## Dependence of the mean nearest-neighbour distance of Hf4CN3 (I4/mmm) on the pressure

Which pressure brings the mean nearest-neighbour distance of Hf4CN3 (I4/mmm) to 2.253 Å, within 0.002 Å, was established by successive MACE-MPA-0 calculations with MACE. Calculations are available only at 0, 4, 8, 12 and 16 GPa, so the search is confined to these settings.

A first run at 0 GPa produces 2.261 Å. It is known that pressure usually brings the atoms closer together. As the result so far was too high, the search continued with 8 GPa, yielding 2.245 Å. The straight line connecting the two latest results crosses the target at about 4.0 GPa, and the nearest available choice, 4 GPa, gives 2.253 Å. That result falls within the tolerance, which brought the search to an end.